In-plane stress of Se (P3_121) as a function of biaxial strain in the (0001) plane

The aim is to find the biaxial strain in the (0001) plane at which Se (P3_121) has an in-plane stress of −0.346 GPa, within 0.060 GPa. The in-plane stress is calculated with PBE+D3(BJ) in Quantum ESPRESSO. The available settings are limited to -2, -1, +1 and +2 %.

The search begins at +2 %, with a result of 0.535 GPa. Given that more stretching needs more tensile stress and that the present value is too high, the next run uses −1 %. Its result is −0.327 GPa. With this result inside the tolerance, the search is complete after two runs.